Out of 12 films that contain gallium, which has a minimum direct gap of 2.49 eV, within 0.06 eV? I computed candidates one after another with PBE in VASP. Previous calculations provide the mean nearest-neighbour distance for each candidate, listed below.

```
candidate          crystal structure                    film  mean nearest-neighbour distance (Å)
GaInSbP(11-20)                  P3m1                   8.5 Å                                2.522
Al2Ga3AsP4(100)                 Imm2                   5.9 Å                                2.370
GaAl3N4(010)                      Cm                   6.3 Å                                1.839
GaN(110)                           –  8 Å, Ga at the surface                                1.922
Ga5SbAs4(11-20)                  R3m                   8.3 Å                                2.495
YAlGaN3(100)                    P2_1                  10.2 Å                                1.942
Al4GaP5(11-20)                   R3m                   5.8 Å                                2.354
GaSb(110)                zinc blende                  13.2 Å                                2.681
AlGa2In3N6(10-10)               P31m                  15.2 Å                                1.975
GaP(11-20)                         –   8 Å, P at the surface                                2.343
GaAuTeS(11-20)                   R3m                   6.4 Å                                2.386
Ga2O3(100)                      C2/m                  18.2 Å                                1.888
```

The choice uses a trend from earlier results for films that contain gallium: where the mean nearest-neighbour distance is larger, the minimum direct gap is mostly smaller. First up: Ga2O3(100), giving 2.01 eV. As the value fell short of the target, GaAl3N4(010), whose mean nearest-neighbour distance is smaller at 1.839 Å, was calculated next and gave 2.46 eV. That is the one, so no further candidates need to be checked.